This search looks for the thickness of a film with (11-20) faces that brings the maximum atomic spin moment of MgNiO2 (R-3m) to 1.47 μB (tolerance 0.02 μB). Calculations use PBE in VASP. The available settings are limited to 4.5, 6, 7.5 and 9 Å, and the answer must be sought among these.

At 7.5 Å the first run comes out at 1.53 μB. Too high so far. To see which direction helps, a second run at 6 Å: 1.47 μB. This falls within the tolerance of the target, and the search ends after two runs.